**The biaxial strain in its plane needed for a target net spin moment per atom in NiO (single layer)**

This search looks for the biaxial strain in its plane at which the net spin moment per atom of NiO (single layer) hits 0.49 μB to within 0.03 μB, using LDA as implemented in Quantum ESPRESSO. Runs are possible only at -1.5, 0, +0.75 and +1.5 %.

Starting point: -1.5 %, which gives 0.00 μB. The first run sat at one end of the available range and came out too low, so only settings on one side remain. The next run uses +0.75 % and gives 0.41 μB. From the last two runs, a straight line predicts the target at roughly +1.19 %. The nearest setting on offer is +1.5 %. It yields 0.50 μB. This is close enough to the target of 0.49 μB, and the search stops after three runs.